Goal: among 9 ruthenium-doped crystals, find one with a maximum gap near the Fermi level of 0.38 eV (tolerance 0.05 eV). Each candidate is calculated separately in the unnamed code at the r2SCAN level. Listed here: distance to the site's neighbours for every candidate, taken from earlier calculations.

```
candidate,crystal structure,defect,mean distance to neighbours (Å)
GeTe,R3m,"Ru-doped, cell of 32 atoms",2.7688
LaNbO4,I4_1/a,"Ru-doped, cell of 48 atoms",1.8321
InAs,zinc blende,"Ru-doped, cell of 32 atoms",2.3800
Cu2ZnSnS4,I-4,"Ru-doped, cell of 32 atoms",2.2614
V2O5,Pmmn,"Ru-doped, cell of 28 atoms",1.8853
Ta2O5,Cmmm,"Ru-doped, cell of 28 atoms",1.9448
LiNbO3,R-3,"Ru-doped, cell of 40 atoms",1.9670
InP,zinc blende,"Ru-doped, cell of 32 atoms",2.2814
GaN,zinc blende,"Ru-doped, cell of 32 atoms",2.0154
```

Among ruthenium-doped crystals, a larger distance to the site's neighbours mostly goes with a smaller maximum gap near the Fermi level, according to earlier results. The choice follows this. For Ru-doped GaN, taken first, the maximum gap near the Fermi level is 1.20 eV. The result is above target. Next comes Ru-doped InAs, whose distance to the site's neighbours is larger at 2.3800 Å, and it gives 0.32 eV. By a straight-line estimate the target lies at a distance to the site's neighbours of about 2.3551 Å. Next is Ru-doped InP (2.2814 Å), the closest left: 0.68 eV. Closest so far: Ru-doped InAs, at 0.32 eV. The search rule and the results point to a distance to the site's neighbours from 2.2814 Å to 2.3800 Å for the wanted crystal, and no untried candidate has one in that range. Search closed after three runs with no crystal found.